This section follows a search for the thickness of a film with (11-20) faces that brings the mean nearest-neighbour distance of PtRh (R-3m) to 2.620 Å, with a tolerance of 0.002 Å, based on PBEsol runs in VASP 6.6.1. Runs are available at 5.5, 6.8, 8.2 and 9.5 Å and at no other settings, which means the setting in question can only be one of these.

The initial run is made at 6.8 Å and gives 2.610 Å. As the result is too low and the direction of change is not yet known, the next run is placed at 8.2 Å, which yields 2.619 Å. That is close enough to 2.620 Å to fall within the tolerance, and no further runs were needed.